The task is to find the strain along [100] under uniaxial stress that gives V2Al5 (P4/mbm) a transverse strain of -0.169 %. The result may differ from the target by 0.020 %. Each run uses PBEsol in VASP. The only settings that can be computed are -1, -0.5, +0.5 and +1 %.

The first run is at -1 %. It gives 0.181 %. The current value is too high. From physics, a crystal that is stretched in one direction usually shrinks across it. The search therefore moves to +0.5 %. This run gives -0.088 %. The last two runs define a straight line. That line meets the target at about +0.95 %. The next run is at the nearest available setting, +1 %, and gives -0.175 %. This value is close enough to -0.169 %. The search ends after three runs.